We search for the biaxial strain in the (001) plane at which the in-plane stress of AlNiF5 (Immm) reaches −3.98 GPa within 0.40 GPa, computing each run with CHGNet 0.3.0 in the chgnet package. We restrict the calculations to the settings -1.6, -0.8, +0.8 and +1.6 %, since the setup admits no others.

The first run, at +1.6 %, gives 3.23 GPa.

The current value is too high. Since more stretching needs more tensile stress, the search moves to +0.8 %, which gives 1.76 GPa.

A straight line through the two latest runs points to about −2.32 %. The closest available setting, −1.6 %, returns −4.01 GPa.

That meets the tolerance, so no further run is needed.